I looked for the biaxial strain in the (001) plane that gives MnFeNi3Pd3 (Amm2) a density of 9.993 g/cm³, allowing 0.020 g/cm³ either way. The calculations use PBEsol in Quantum ESPRESSO 7.5. The available runs cover -1.5, 0, +1.5 and +3 % and nothing in between.

My first calculation is at 0 %. It gives 10.039 g/cm³. With the value too high, I used what is known from physics: stretching a crystal usually lowers its density. That pointed me to +3 %, and the run gave 9.819 g/cm³. The target lies between the results at 0 % and +3 %, so I run +1.5 %, between them. It gives 9.919 g/cm³. No available setting hits the target of 9.993 g/cm³ within the tolerance. It lies between the results of 0 % and +1.5 %, which are next to each other. Of these two, 0 % comes closest, giving 10.039 g/cm³. By a straight line between them, the target would be reached at about +0.6 %.